## Picking one of the crystals of space group P3m1 by its mean nearest-neighbour distance

Here is our question. Which of 11 crystals of space group P3m1 has a mean nearest-neighbour distance of 2.23 Å, within 0.02 Å? We calculate the mean nearest-neighbour distance for one candidate at a time, using MACE-MPA-0 in MACE. The table below lists the mean atomic mass of every candidate. These values are already known.

```
candidate	mean atomic mass (u)
ZrNbWC3	67.33
MgGeBiN	79.98
AlGa5Sb3P3	69.48
Sr3ZrHfRuO9	51.84
Ti2CrCN2	31.29
SiSnPbC	91.50
FeNi2Rh	69.04
V2GeSnC2	52.87
Al2Mo2CN3	37.49
AlInB2N4	27.43
ZrHfTiN3	59.93
```

For crystals of space group P3m1, a higher mean atomic mass mostly goes with a larger mean nearest-neighbour distance. Earlier results show this. It helps us pick the next candidate.

Let us begin with FeNi2Rh. Its mean nearest-neighbour distance is 2.55 Å. The target is lower than this. We move to a crystal with a lower mean atomic mass. That is Al2Mo2CN3, at 37.49 u. The result is 2.09 Å. By a straight line through the last two points, the target lies near 47.09 u in mean atomic mass. Sr3ZrHfRuO9 (51.84 u) is nearest and gives 2.20 Å. A linear estimate from the last two results places the target near a mean atomic mass of 55.75 u. The closest remaining candidate is V2GeSnC2, at 52.87 u, giving 2.05 Å. Here the rule of thumb fails. V2GeSnC2 moved us away from the target. The mean atomic mass does not explain everything. We continue. A crystal with a higher mean atomic mass was needed after this low value, and ZrNbWC3, at 67.33 u, was calculated, giving 2.23 Å. This crystal fits. The search is over.